The question here is at which strain along [100] under uniaxial stress the density of Li5TaO5 (C2/m) reaches 4.419 g/cm³, within 0.005 g/cm³. We answer it with optB88-vdW calculations in SIESTA 5.4.2. The available settings are limited to -1.6, -0.8, 0, +0.8 and +1.6 %.

The first run, at 0 %, gives 4.467 g/cm³.

Our current value is too high, and stretching a crystal usually lowers its density. The search therefore moves to +1.6 %, which gives 4.418 g/cm³.

This run hits the target. At +1.6 % the value is 4.418 g/cm³, and we needed two runs to get there.

By interpolation between the runs, the setting for exactly 4.419 g/cm³ is close to +1.567 %.